Screening crystals of four elements by maximum zone-centre phonon frequency without LO shift

Goal: among 8 crystals of four elements, find one with a maximum zone-centre phonon frequency without LO shift of 782.2 cm⁻¹, within 20.0 cm⁻¹. Maximum zone-centre phonon frequency without LO shift is calculated one candidate at a time with PET-OMat-S in UPET. The table lists the known mean atomic mass of each candidate.

| candidate | mean atomic mass (u) |
|---|---|
| Zn4CdFeAu2 (R-3m) | 102.96 |
| CdPbTeSe (R3m) | 131.55 |
| NaFeBi2O6 (R3) | 59.28 |
| Ca2TiMoO6 (I4/m) | 32.00 |
| RbTiPBr2 (P-6m2) | 64.82 |
| Al2Ga4Sb3P3 (Pm) | 65.92 |
| Hf2TiVO8 (Pmm2) | 48.65 |
| AlIn5P2N4 (Cm) | 59.92 |

Earlier results for crystals of four elements show that a higher mean atomic mass mostly comes with a lower maximum zone-centre phonon frequency without LO shift. This guides the choice of candidate.

First candidate: CdPbTeSe. Maximum zone-centre phonon frequency without LO shift: 126.8 cm⁻¹.

The result is below target, so Hf2TiVO8, with a lower mean atomic mass of 48.65 u, is next. It gives 679.4 cm⁻¹.

Line through the last two results: mean atomic mass ≈ 33.23 u. Nearest candidate left is Ca2TiMoO6 at 32.00 u. It gives 788.7 cm⁻¹.

That matches the target of 782.2 cm⁻¹, so this crystal is the answer. Search closed after three runs.